### CrMo7N8 (Pmm2): setting the volume per atom by biaxial strain in the (001) plane

Calculations with PBEsol, run in VASP, are used to find the biaxial strain in the (001) plane at which CrMo7N8 (Pmm2) has a volume per atom of 9.443 Å³ to within 0.020 Å³. No settings other than -1.2, 0, +1.2 and +2.4 % are available for calculation.

The first run, at 0 %, gives 9.588 Å³. With the result too high and given that stretching a crystal usually gives it more volume, the search moves to -1.2 %: 9.438 Å³. That meets the target of 9.443 Å³ within the tolerance, and the search stops after two runs. An exact value of 9.443 Å³ would lie at roughly -1.16 %, interpolated between runs.